LDA calculations in CP2K locate the biaxial strain in the (0001) plane that gives Zn2NiO3 (P-3m1) a band gap of 0.440 eV, within 0.005 eV. We relax all structures with PBE before these calculations. We can run calculations only at -3, -2, -1 and 0 %.

The first run, at 0 %, gives 0.348 eV.
The first run takes the outermost setting and undershoots the target. With settings available on one side only, -1 % comes next and produces 0.379 eV.
The straight line through the two latest runs hits the target at about -3.0 %. We take -3 %, the nearest setting, and obtain 0.440 eV.
That meets the target of 0.440 eV within the tolerance, and the search stops.